I want to find the biaxial strain in the (0001) plane at which LiAlO2 (R-3m) has a density of 3.427 g/cm³, within 0.006 g/cm³. For this I use PBEsol in Quantum ESPRESSO. My calculations are limited to the following settings: -1, -0.5, 0, +0.5 and +1 %.

The first run, at 0 %, gives 3.393 g/cm³.

The current result is too low. I use the fact that stretching a crystal usually lowers its density, so -1 % is the natural next step. It gives 3.454 g/cm³.

A linear estimate based on the last two runs points to about -0.56 %. At -0.5 %, the nearest available setting, the result is 3.424 g/cm³.

That is within the tolerance, so I stop here.